## Finding the biaxial strain in the (0001) plane that gives SiGe3 (P3m1) its target density

This memo tracks a search: for SiGe3 (P3m1), what biaxial strain in the (0001) plane brings the density to 4.49 g/cm³ within 0.01 g/cm³? Each run uses PBEsol in the unnamed code. For this study, runs are limited to 0, +1, +2 and +3 %, with nothing in between.

Starting point: 0 %, which gives 4.65 g/cm³. So far the result is too high. We know that stretching a crystal usually lowers its density, so that points to +2 % as the next setting. It gives 4.49 g/cm³. That result is within the tolerance, which wraps up the search after two runs.